This report tracks a search: we vary the pressure for KBr (rock salt) until its mean nearest-neighbour distance reaches 3.2333 Å within 0.0090 Å, calculating with PBE+D3 in CP2K 2026.2. We restrict the search to 0, 1, 2 and 3 GPa, since the setup allows runs at these settings only.

At 3 GPa, the first calculation yields 3.1821 Å.

The current value is too low, and pressure usually brings the atoms closer together. The next run therefore uses 1 GPa and returns 3.2845 Å.

By a linear estimate, the target lies at about 2.0 GPa. The run at 2 GPa, the nearest available setting, gives 3.2283 Å.

This is within the tolerance, so the search ends.